## Finding the biaxial strain in the (0001) plane that gave Sb2Te2Se (R-3m) a set in-plane stress

Task: find the biaxial strain in the (0001) plane at which the in-plane stress of Sb2Te2Se (R-3m) reached -1.284 GPa, within 0.100 GPa. Calculations were run with PBE+D3(BJ) in VASP. Settings available for the runs: -1.6, -0.8, +0.8 and +1.6 %. Nothing in between could be run.

First run at -0.8 %: -0.654 GPa. Since the value was too high and more stretching needs more tensile stress, the setting was moved to -1.6 %. That run gave -1.338 GPa.

The search ended here, since the result was inside the tolerance. Total: two runs. By interpolation between the runs, the setting for exactly -1.284 GPa was about -1.537 %.